Here we ask which of 13 crystals that contain silver comes within 0.3 g/cm³ of a density of 3.8 g/cm³. Calculations with r2SCAN in the unnamed plane-wave code are run for one candidate after another.

The following table gives the known mean atomic mass for every candidate.

```
candidate           mean atomic mass (u)
LaAgSO (P4/nmm)                    73.71
GaAg3 (Cu3Au type)                 98.33
Ag3PSe4 (Pmn2_1)                   83.81
TaCo2Ag (P4/mmm)                  101.67
AgRu3 (I4/mmm)                    102.77
Ag3Sb (P-3m1)                     111.34
Al4Ag (I4/mmm)                     43.16
LiAgCl2 (R-3m)                     46.43
Mn2AlAgO4 (I-42m)                  38.59
Ni2AgSn (Heusler)                  85.99
Y6ZnAg (P-6m2)                     88.34
AgW (CsCl type)                   145.86
GaInAg2O4 (C2/m)                   58.03
```

Among crystals that contain silver, a higher mean atomic mass usually goes with a higher density, according to earlier results. This helps us decide which candidate to try next.

First up is Y6ZnAg. Its density is 5.4 g/cm³. The result is above the target. We therefore move to a lower mean atomic mass and try LaAgSO (73.71 u), which gives 6.5 g/cm³. The result for LaAgSO moved away from the target, against the rule of thumb, so mean atomic mass is not all that matters. The search goes on. We are too high, which points to a crystal with a lower mean atomic mass. With 46.43 u, LiAgCl2 fits, and it gives 4.0 g/cm³. With that, this crystal meets the target of 3.8 g/cm³, and no further candidates need checking.